## Search over pressure for a chosen mean nearest-neighbour distance of Cs3Sb (Fm-3m)

The question here is which pressure brings the mean nearest-neighbour distance of Cs3Sb (Fm-3m) to 3.869 Å, within 0.008 Å. I ran PBEsol in VASP to find it. The available runs cover 0, 0.5, 1, 1.5 and 2 GPa and nothing in between.

At 0 GPa the result is 3.916 Å.
At this point the value was too high, and it is known that pressure usually brings the atoms closer together. Following that, I tried 1 GPa, which gave 3.825 Å.
Drawing a straight line through the last two results puts the target at about 0.52 GPa. At 0.5 GPa, the nearest setting I can use, the result is 3.866 Å.
This lies close enough to the target of 3.869 Å, and I stopped after three runs.